Goal: find the share of N replaced by C at which the lattice parameter a of ZrHfN2 (C2/m) reaches 10.795 Å, within 0.004 Å. Calculations with PBE in the unnamed code are used to answer this. We can run at 0, 6.25, 12.5 and 25 %, with nothing in between.

A first run is made at 6.25 % and gives 10.731 Å. This falls short of the target, but a single result does not fix the direction, so the second calculation is placed at 25 %. It comes out at 10.797 Å.

Close enough to 10.795 Å. Done after two runs. Between the runs, interpolation places the exact target of 10.795 Å at about 24.43 %.